Here we search 13 crystals that contain hafnium for a formation energy of -1.320 eV/atom, allowing 0.090 eV/atom either way. Every calculation is an r2SCAN run in GPAW, made for one candidate before moving on.

For every candidate the mean atomic mass is known beforehand, as listed here.

```
candidate    structure  mean atomic mass (u)
HfTiN               Pm                 80.12
Hf3Rh3Si2Ge        P-6                108.11
HfSn3Se4S4         R3m                 81.56
ZrHfSiN3          P3m1                 56.64
Hf3TiAl2C2       P-6m2                 82.67
HfTiPb2O6         Imm2                 73.68
HfGe2             Cmcm                107.92
HfTiS4          P2_1/m                 59.10
HfVO4               Pc                 48.90
HfTa5N6          P-62m                 97.27
HfSnO4        I4_1/amd                 60.20
ScHfW2Mo2         Imm2                130.50
Zr3Hf3AlGe         R-3                113.59
```

We are guided by earlier results for crystals that contain hafnium: within this group, a higher mean atomic mass mostly goes with a higher formation energy.

The search opens with Zr3Hf3AlGe, which gives -0.271 eV/atom. Too high, so a lower mean atomic mass is wanted. We take Hf3TiAl2C2 (82.67 u), which yields -0.780 eV/atom. A straight line through the last two results puts the target at a mean atomic mass of about 49.87 u. Of the candidates left, HfVO4 (48.90 u) comes nearest, and it gives -3.154 eV/atom. From a linear estimate, a mean atomic mass of about 74.99 u should hit the target. Of the remaining crystals, HfTiPb2O6 is closest at 73.68 u, and its result is -2.627 eV/atom. The target has not been reached, and so the next choice is HfSn3Se4S4, with a higher mean atomic mass (81.56 u). This gives -0.727 eV/atom. A linear estimate from the last two results points to a mean atomic mass of roughly 79.10 u. Among those not yet tried, HfTiN lies nearest with 80.12 u, and we obtain -1.369 eV/atom. With this result we have found the crystal sought, and the search ends.